Finding the thickness of a film with (001) faces at which W (bcc) reaches a target density of states near the Fermi level

For W (bcc), we look for the thickness of a film with (001) faces that brings the density of states near the Fermi level to 0.706 states/eV per atom, allowing a deviation of 0.020 states/eV per atom, and we do so by running PBE calculations in Quantum ESPRESSO. Here the choice is limited: a run can be performed at 6.4, 11.2, 15.9 and 20.7 Å, and at no other setting.

Our first run is made at 11.2 Å and returns 0.865 states/eV per atom.

Since the result is too high and one point does not reveal the direction, we try 15.9 Å next and obtain 0.772 states/eV per atom.

We are moving in the right direction but have not gone far enough. Continuing to 20.7 Å, we obtain 0.704 states/eV per atom.

That falls within the tolerance, so no further runs are needed, and the search is complete after three runs.

It is helpful to see the whole sequence at once, so the table below gives each run described above in the order in which it was carried out.

| thickness (Å) | DOS within 0.2 eV of the Fermi level (states/eV per atom) |
|---|---|
| 11.2 | 0.865 |
| 15.9 | 0.772 |
| 20.7 | 0.704 |